### Films that contain indium: screening for a target electron affinity

The task is to find which of 11 films that contain indium has an electron affinity of 4.124 eV, within 0.030 eV. The electron affinity is calculated for one candidate at a time with r2SCAN+rVV10 in VASP. All calculations start from geometries relaxed with PBEsol.

The band gap of each candidate is known from earlier calculations and is listed below.

```
candidate            crystal structure                     film  band gap (eV)
InAs(110)                            –   9 Å, As at the surface          1.163
GaInN2(11-20)                     P3m1                   10.1 Å          1.009
Ga2In2SbAsP2(11-20)                  –   8 Å, Sb at the surface          1.508
In4N3Cl3(010)                       Cm                    7.6 Å          0.450
Al3InBi3As(010)                     Cm                   11.1 Å          0.525
GaInSb2(11-20)                    P3m1                    8.9 Å          1.112
GaInSbP(11-20)                    P3m1                    8.4 Å          1.135
In5Sb2P3(110)                        –  10 Å, Sb at the surface          0.463
InP(110)                             –   10 Å, P at the surface          1.281
In2SbAs(110)                         –   9 Å, Sb at the surface          0.891
CsInSe3(100)                    P2_1/c                    8.0 Å          2.198
```

Earlier results for films that contain indium show that those with a larger band gap mostly have a smaller electron affinity. This trend guides the choice of candidates here.

The first calculation, for In4N3Cl3(010), yielded 5.206 eV.

As the value is too high, the search moved to a larger band gap, choosing InP(110) (1.281 eV). The calculation gave 4.134 eV.

This identifies the crystal in question, and no further candidates were examined.